### Search over biaxial strain in the (001) plane for a chosen volume per atom of TiO2 (P4_2/mnm)

The target was a volume per atom of 10.13 Å³ for TiO2 (P4_2/mnm), within 0.03 Å³, reached by varying the biaxial strain in the (001) plane. The calculations used Buckingham in LAMMPS 22 Jul 2025. Runs were possible only at -1.2, 0, +1.2 and +2.4 %.

At +1.2 %, the first run gave 10.29 Å³.

The last value came out too high. As stretching a crystal usually gives it more volume, the appropriate side was clear, and 0 % produced 10.12 Å³.

That met the target of 10.13 Å³ within the tolerance, which closed the search.

An interpolation between the runs placed an exact value of 10.13 Å³ at about +0.07 %.